### Searching over strain along [1-100] under uniaxial stress for a target minimum optical phonon frequency in NbN (NiAs type)

At which strain along [1-100] under uniaxial stress does the minimum optical phonon frequency of NbN (NiAs type) come to 175.44 cm⁻¹, within 0.09 cm⁻¹? I answered this with r2SCAN calculations in the unnamed code. The settings are limited to -1.5, -0.75, 0, +0.75 and +1.5 %, so any run has to use one of them.

My first run was at 0 %. It gave 175.06 cm⁻¹.
The result lies below the target, but one run says nothing about the direction, so I added a run at +1.5 %. That gave 165.99 cm⁻¹.
Wrong direction. On the other side, at -1.5 %, I got 175.39 cm⁻¹.
Since this lies within the tolerance, no further runs were needed. The search took three runs in total.

All runs mentioned so far are listed below in the order in which they were run.

```json
[
  {"strain (%)": 0, "min. optical phonon at Γ (cm⁻¹)": 175.06},
  {"strain (%)": 1.5, "min. optical phonon at Γ (cm⁻¹)": 165.99},
  {"strain (%)": -1.5, "min. optical phonon at Γ (cm⁻¹)": 175.39}
]
```